The task is to find, among 13 crystals that contain titanium, a crystal whose density is 6.314 g/cm³ within 0.100 g/cm³. Calculations with r2SCAN+D3(BJ)-ATM in the unnamed plane-wave code treat one candidate after another.

The mean atomic mass of each candidate is already known and listed below.

| candidate | mean atomic mass (u) |
|---|---|
| TiAl2Ag (P4/mmm) | 52 |
| CaTiO3 (P4mm) | 27 |
| SrCaTi2O6 (R3) | 32 |
| HfTiSi3Ge (C2) | 64 |
| TiZnO3 (R-3) | 32 |
| TiSnO4 (I4_1md) | 38 |
| HfTi3O8 (C222) | 38 |
| Ba4Zr3TiO12 (Im-3m) | 53 |
| HfTiO4 (I-4m2) | 48 |
| TiSiN2O (P2_1) | 24 |
| TiSiO4 (P-42_1m) | 23 |
| TiV2RuO8 (Imm2) | 32 |
| Ti8C5 (R-3m) | 34 |

Earlier results for crystals that contain titanium show that those with a higher mean atomic mass mostly have a higher density. This guides the choice among the candidates. The calculation for TiSiO4, the first candidate, gives 4.302 g/cm³. Too low. The next candidate should have a higher mean atomic mass, so we take HfTiO4 (48 u). Its result is 6.355 g/cm³. This crystal is therefore the one sought, and the search ends after two runs.